# Crystals of four elements screened for a target formation energy

This search covers 14 crystals of four elements. The goal is a formation energy of -2.1917 eV/atom, within 0.1000 eV/atom. Candidates are calculated one at a time with PBEsol in VASP 6.6.1. The table below lists the mean nearest-neighbour distance of each candidate from earlier calculations.

```
candidate,structure,mean nearest-neighbour distance (Å)
YGaNi3Bi,P-6m2,2.569
K6Au2Si3Ge5,Pm,2.785
ZrHf2Pb3O9,P4/mmm,2.226
NaScRu2O6,I-42m,2.002
Mg2Ga3InO8,R-3m,2.005
Ga2Sb2As3P,Pm,2.456
LaSc2InO6,R3,2.120
LiCuAgS2,C2/m,2.418
Hg2Pb2Te3Se,Pm,2.840
Ta2NbWGe8,Pmmm,2.731
KEuAg2As2,P-3m1,2.810
Zr2VMo2N5,R3m,2.144
Zr2Hf2CN3,Imm2,2.251
Y8Te3SO8,P4/mmm,2.442
```

Among crystals of four elements, a larger mean nearest-neighbour distance mostly goes with a higher formation energy. This is known from earlier results. It guides the choice of candidates.

1. The first candidate is YGaNi3Bi. Its formation energy comes out as -0.2859 eV/atom.
2. The result is above the target. The next candidate should have a smaller mean nearest-neighbour distance. We take Mg2Ga3InO8, whose mean nearest-neighbour distance is 2.005 Å. It gives -2.1574 eV/atom.

This crystal meets the tolerance. The search ends after two runs.